Calculations with PBEsol in Quantum ESPRESSO are made for one candidate after another, to find which of 10 crystals that contain germanium has a Debye temperature of 290.9 K within 20.0 K.

From earlier calculations, the candidates have the following values of volume per atom.

```json
[
  {"candidate": "V4Co4Si3Ge (P-43m)", "volume per atom (Å³)": 12.998},
  {"candidate": "GeSn (P-3m1)", "volume per atom (Å³)": 28.616},
  {"candidate": "PdGe2 (fluorite)", "volume per atom (Å³)": 17.826},
  {"candidate": "ZnGeP2 (I-42d)", "volume per atom (Å³)": 19.649},
  {"candidate": "ScAuGe (half-Heusler)", "volume per atom (Å³)": 19.772},
  {"candidate": "HfGeO4 (Cmmm)", "volume per atom (Å³)": 10.985},
  {"candidate": "BaGe (Cmcm)", "volume per atom (Å³)": 31.726},
  {"candidate": "GeSnS2 (Cm)", "volume per atom (Å³)": 21.467},
  {"candidate": "SiGe2SnO8 (P2/m)", "volume per atom (Å³)": 9.663},
  {"candidate": "GeSnS2 (P4/mmm)", "volume per atom (Å³)": 21.436}
]
```

The choice is guided by earlier results for crystals that contain germanium: in these, a larger volume per atom mostly accompanies a lower Debye temperature.

The calculation for ZnGeP2, the first candidate, gives a Debye temperature of 427.1 K. The result exceeds the target, so the search turns to a larger volume per atom. With GeSnS2 (Cm), whose volume per atom is 21.467 Å³, the value is 292.3 K. With 292.3 K, GeSnS2 (Cm) meets the target of 290.9 K. In all, two runs were made.